The question addressed here is at which biaxial strain in the (0001) plane the strain normal to the plane of TiSiC2 (P3m1) comes to 2.490 % within 0.300 %. Calculations with PBE in VASP provide the answer. Runs can be carried out at -2.4, -1.2, +1.2 and +2.4 %, and at no other setting.

A first calculation at +2.4 % yields -2.925 %.

It is known that a crystal that is stretched in a plane usually gets thinner across it. As the result so far is too low, the search moves to +1.2 %, where the value is -1.396 %.

By a linear estimate through the last two points, the target lies at about -1.8 %. The next run therefore uses -2.4 % and gives 2.473 %.

This is within the tolerance, and the search ends after three runs.

The runs are summarized below in the sequence in which they were made.

```
strain (%)  normal strain (%)
2.4                    -2.925
1.2                    -1.396
-2.4                    2.473
```